**Screening crystals of two elements for a target electronic permittivity**

Objective: one of 12 crystals of two elements with an electronic permittivity of 3.5, to within 0.1. Method: PBE+D3 in VASP 6.6.1, one candidate per run. Previously calculated band gaps for all candidates are as follows.

| candidate | structure | band gap (eV) |
|---|---|---|
| SrF2 | fluorite | 6.824 |
| NaI | rock salt | 3.737 |
| BP | zinc blende | 1.221 |
| NaBr | rock salt | 4.191 |
| BeCl2 | Ibam | 6.518 |
| BeCl2 | fluorite | 1.931 |
| BeCl2 | CdI2 type | 5.822 |
| AlN | wurtzite | 4.180 |
| AlN | rock salt | 4.584 |
| NaCl | rock salt | 5.098 |
| MgF2 | fluorite | 6.285 |
| CaF2 | fluorite | 7.194 |

Previous results for crystals of two elements establish a tendency for the electronic permittivity to be lower where the band gap is larger. The search makes use of this. Initial candidate: MgF2, with 2.1. The result is too low. Next is a crystal with a smaller band gap: NaCl, with 5.098 eV. It gives 2.5. Linear estimate: band gap of about 2.130 eV. Among the remaining candidates, BeCl2 (fluorite) (1.931 eV) is nearest and yields 4.5. Assuming a straight line through the last two results, the target lies at a band gap of about 3.514 eV. NaI (3.737 eV) is closest and yields 3.4. With this result, the crystal matching the target of 3.5 is found.